The candidates are 13 crystals of three elements. The goal is a Debye temperature of 323.95 K, within 10.00 K. We calculate the Debye temperature of one candidate after another, with PBE in the unnamed code. The table below gives the mean nearest-neighbour distance for each candidate. The values come from earlier calculations.

\begin{tabular}{lr}
\hline
candidate & mean nearest-neighbour distance (Å) \\
\hline
ScAlP2 (P3m1) & 2.43 \\
HfPtSi (half-Heusler) & 2.64 \\
GePb4C3 (P-43m) & 2.42 \\
Cd2SnSe3 (P-3m1) & 2.90 \\
ZnSiAs2 (I-42d) & 2.41 \\
PdPtSn2 (P-3m1) & 2.77 \\
Ba3EuO4 (Pm-3m) & 2.73 \\
Zn2NiO3 (P-3m1) & 2.14 \\
NiRuSi2 (P2\_1) & 2.39 \\
MnCoO3 (R-3) & 1.90 \\
PbZrO3 (cubic perovskite) & 2.27 \\
NbSn3S8 (R-3m) & 2.55 \\
Na2CdPb (F-43m) & 3.25 \\
\hline
\end{tabular}

For crystals of three elements, those with a larger mean nearest-neighbour distance mostly have a lower Debye temperature. This guides the choice.

Ba3EuO4 is calculated first. Its Debye temperature is 300.92 K. Too low. Next is HfPtSi, whose mean nearest-neighbour distance is smaller (2.64 Å). The result is 293.18 K. The rule of thumb did not hold for HfPtSi. Its result moved away from the target. The mean nearest-neighbour distance is not all that counts. The search goes on. Since the result is too low, we go to a smaller mean nearest-neighbour distance: ScAlP2, at 2.43 Å, gives 320.96 K. This crystal fits. The search stops here.